Worked exercise: using PBEsol in VASP 6.6.1, determine the biaxial strain in the (001) plane for which the minimum direct gap of AlInAs2 (P-4m2) equals 0.586 eV to within 0.007 eV. We are restricted to the settings -1.2, 0, +1.2 and +2.4 %, since runs are possible at these and at no others.

A first calculation at 0 % yields 0.637 eV.

We are above the target, but with only one point we cannot say which way to move. A run at +2.4 % gives 0.572 eV.

With the target bracketed by 0 % and +2.4 %, the next trial is at +1.2 %, which returns 0.607 eV.

Between +1.2 % and +2.4 % there are no further settings, and although their results straddle 0.586 eV, neither is close enough. We report +2.4 % as the closest, at 0.572 eV. Drawing a straight line between the two results, the target would be met at about +1.9 %.

Below, the runs just described are set out in the order in which they were carried out.

```
strain (%)  minimum direct gap (eV)
0                             0.637
2.4                           0.572
1.2                           0.607
```